**Tuning the density of LiPrTl2 (R-3m) by biaxial strain in the (10-10) plane**

For LiPrTl2 (R-3m), the question is which biaxial strain in the (10-10) plane gives a density of 8.877 g/cm³ within 0.010 g/cm³. Each run is a PBE calculation in VASP 6.6.1. Calculations are available only at -3.6, -2.4, -1.2 and 0 %.

First run: -2.4 %, giving 8.958 g/cm³.
The value so far is too high. Since stretching a crystal usually lowers its density, the next run uses -1.2 %, which gives 8.871 g/cm³.
The result meets the target of 8.877 g/cm³ within the tolerance. The search is complete.
Interpolating between runs gives about -1.28 % for exactly 8.877 g/cm³.